Which biaxial strain in its plane brings Ge4Te2SeS (single layer) to the wanted electron affinity?

Our target is an electron affinity of 3.88 eV for Ge4Te2SeS (single layer), within 0.01 eV. We vary the biaxial strain in its plane and calculate each setting with rev-vdW-DF2 in VASP 6.6.1. We restrict the search to 0, +0.8, +1.6 and +3.2 %, since the setup allows runs at these settings only.

Our first run uses +3.2 % and returns 4.04 eV.

At the outermost setting the first run gives a value that is too high. The remaining candidates all lie on one side, and the next run, with +0.8 %, gives 3.89 eV.

This falls within the tolerance, which completes the search in two runs.